Here is the search for a band gap of 2.097 eV, within 0.300 eV, among 14 crystals of three elements. The band gap was calculated for one candidate at a time, with HSE06 in VASP. For the geometries, I used structures that had been relaxed with r2SCAN beforehand.

The mean atomic mass of every candidate is already known and is listed below.

```
candidate,mean atomic mass (u)
Cu3AgBr4 (P-43m),77.27
Nb2Pb3O8 (C2),71.95
Mg2AsN3 (Cmc2_1),27.59
CaLa2S4 (I-42d),63.73
Ca3PbF8 (Pm-3m),39.95
ScTaO4 (P-1),48.32
In2SbP (R3m),95.59
MgSO4 (Cmcm),20.06
Sc3AlN4 (P2/c),27.23
W2MoS9 (Cmmm),62.68
CaZn3O4 (R-3m),37.53
Mg6Te5Se (Cmmm),71.90
In2CdSe4 (I-4),93.99
ScVO4 (Cmcm),26.65
```

For crystals of three elements, previous results suggest that where the mean atomic mass is higher, the band gap is mostly smaller. I let that guide the search.

1. The first candidate was Nb2Pb3O8, with a band gap of 4.161 eV.
2. That is too high, so the next candidate had a higher mean atomic mass: In2CdSe4, at 93.99 u. It gave 1.885 eV.

So this is the crystal in question, and the search ended after two runs.